### Share of As replaced by Bi needed for the target density of YAs (rock salt)

At which share of As replaced by Bi does the density of YAs (rock salt) come to 7.11 g/cm³, within 0.10 g/cm³? We answer this with PET-OMAD-S calculations in UPET 0.3.1. The available settings are limited to 0, 25, 50, 75 and 100 %.

At 0 %, the first run gives 5.73 g/cm³.

Result of the first run: too low, at the end of the range of settings. The search therefore continues on the one remaining side, with 50 %, which gives 7.07 g/cm³. This is within tolerance of the target, so the search ends.